### Searching crystals of space group Cm for a target band gap

Target: a band gap of 2.686 eV, within 0.100 eV. The candidates are 11 crystals of space group Cm. Their band gap is calculated one by one with SCAN in VASP. Before these calculations, the structures had been relaxed with PBE.

Known values of the mean atomic mass for the candidates are these.

```json
[
  {"candidate": "Zr2TiTaSi8", "mean atomic mass (u)": 53.0},
  {"candidate": "Al2GaInO6", "mean atomic mass (u)": 33.5},
  {"candidate": "Si4SN4O", "mean atomic mass (u)": 21.6},
  {"candidate": "Sc3Al3In2N8", "mean atomic mass (u)": 34.8},
  {"candidate": "Na5Sb5P6H2", "mean atomic mass (u)": 50.6},
  {"candidate": "Al2GaIn3AsP5", "mean atomic mass (u)": 58.2},
  {"candidate": "HfMo2N3", "mean atomic mass (u)": 68.7},
  {"candidate": "ScAlGaInO6", "mean atomic mass (u)": 35.2},
  {"candidate": "Ga5Sb2As3", "mean atomic mass (u)": 81.7},
  {"candidate": "Al8Si2GeC3", "mean atomic mass (u)": 27.2},
  {"candidate": "Ga4Sb2AsP", "mean atomic mass (u)": 78.5}
]
```

Earlier results for crystals of space group Cm show a trend. Those with a higher mean atomic mass mostly have a smaller band gap. This guides the choice. The rule applies only to crystals of space group Cm.

A first calculation for HfMo2N3 gives 0.000 eV. The result is below the target. So a crystal with a lower mean atomic mass comes next: ScAlGaInO6, at 35.2 u. It yields 3.056 eV. That is too high. The next candidate has a higher mean atomic mass. It is Na5Sb5P6H2, with a mean atomic mass of 50.6 u. It gives 0.509 eV. The search ends without a match. The results so far and the search rule put the wanted mean atomic mass between 35.2 u and 50.6 u. No untried candidate falls in that range. The closest result came from ScAlGaInO6, at 3.056 eV. The search took three runs.